**Searching among crystals of three elements for a wanted effective hole mass**

In this part I wanted to find out which of 9 crystals of three elements has an effective hole mass of 0.21 mₑ, within 0.05 mₑ. I calculated the effective hole mass for one candidate at a time with PBE in VASP 6.6.1. The table below lists the band gap of each candidate, taken from earlier calculations.

| candidate | structure | band gap (eV) |
|---|---|---|
| Mg5ZnO6 | P2/m | 3.4 |
| Si5Ge6Sn | Cm | 0.3 |
| Ga3BAs4 | P-43m | 0.5 |
| MgZnSe2 | P-4m2 | 1.7 |
| Mg2Zn5O7 | R3m | 1.1 |
| CsTlI2 | P-3m1 | 2.9 |
| MgZn3Te4 | Pmm2 | 1.3 |
| LiAlF4 | R-3m | 6.4 |
| Zn2CdSe3 | Cmc2_1 | 0.9 |

Earlier results for crystals of three elements show that those with a larger band gap mostly have a larger effective hole mass. I used this to guide my choice.

The search started with Si5Ge6Sn, whose effective hole mass turned out to be 0.10 mₑ. The value was too low. I therefore picked Ga3BAs4, with a larger band gap of 0.5 eV, and got 0.11 mₑ. Since the result was below the target, I moved to a larger band gap and tried Mg2Zn5O7 (1.1 eV), which gave 0.76 mₑ. Using the last two results for a linear estimate, I expected the target at a band gap of about 0.6 eV. Among the remaining crystals, Zn2CdSe3 with 0.9 eV was the nearest, and its result was 0.23 mₑ. I reached the target with Zn2CdSe3 at 0.23 mₑ, after four runs.